# Search for the biaxial strain in the (0001) plane that gives MoC (P3m1) the wanted density

The aim is to find the biaxial strain in the (0001) plane at which MoC (P3m1) has a density of 7.62 g/cm³ (within 0.02 g/cm³), using PET-OMat-S calculations carried out with UPET. Runs are restricted to -1.5, 0, +1.5 and +3 %.

Starting at 0 %, the calculation yields 7.50 g/cm³. Because stretching a crystal usually lowers its density, a result that is too low points to -1.5 % as the next setting. That run gives 7.61 g/cm³. Since this is within the tolerance, no further runs are needed, and the search is complete after two runs.